Among 12 crystals that contain germanium, we look for one with a mean nearest-neighbour distance of 2.05 Å ± 0.03 Å. Candidates are calculated one by one with r2SCAN in VASP 6.6.1. The following table gives the mean atomic mass, already known, for each candidate.

```json
[
  {"candidate": "CdAu2GeTe4", "structure": "I-42m", "mean atomic mass (u)": 136.2},
  {"candidate": "Ti2SiGe3", "structure": "C222", "mean atomic mass (u)": 57.0},
  {"candidate": "SiGeO4", "structure": "Cm", "mean atomic mass (u)": 27.5},
  {"candidate": "MgZnSi2GeO8", "structure": "Cm", "mean atomic mass (u)": 26.7},
  {"candidate": "CdSiGeSnO7", "structure": "P1", "mean atomic mass (u)": 40.3},
  {"candidate": "CoCu2GeSe4", "structure": "I-42m", "mean atomic mass (u)": 71.8},
  {"candidate": "CuAgHgGeSe4", "structure": "Aem2", "mean atomic mass (u)": 95.1},
  {"candidate": "Si14GePb", "structure": "P-4m2", "mean atomic mass (u)": 42.1},
  {"candidate": "Si2Ge", "structure": "P-3m1", "mean atomic mass (u)": 42.9},
  {"candidate": "Cu8Si3Ge", "structure": "I4mm", "mean atomic mass (u)": 55.4},
  {"candidate": "Mg2Ge2Sb3As", "structure": "C2", "mean atomic mass (u)": 79.3},
  {"candidate": "Ba2ZnGeO5", "structure": "Pmm2", "mean atomic mass (u)": 54.7}
]
```

The choice follows a trend from earlier results for crystals that contain germanium: where the mean atomic mass is higher, the mean nearest-neighbour distance is mostly larger as well. The first candidate is CuAgHgGeSe4, with a mean nearest-neighbour distance of 2.44 Å. The value is too high. Moving to a lower mean atomic mass, we take Cu8Si3Ge, whose mean atomic mass is 55.4 u, and obtain 2.39 Å. This is too high, so the next candidate has a lower mean atomic mass: MgZnSi2GeO8, at 26.7 u. It gives 1.71 Å. A straight line through the last two results puts the target at a mean atomic mass of about 41.0 u. Of the remaining candidates, CdSiGeSnO7 comes nearest (40.3 u) and gives 1.76 Å. Since the value falls short of the target, we pick Ba2ZnGeO5, with a higher mean atomic mass of 54.7 u. Its result is 2.04 Å. The result meets the target, so this crystal ends the search.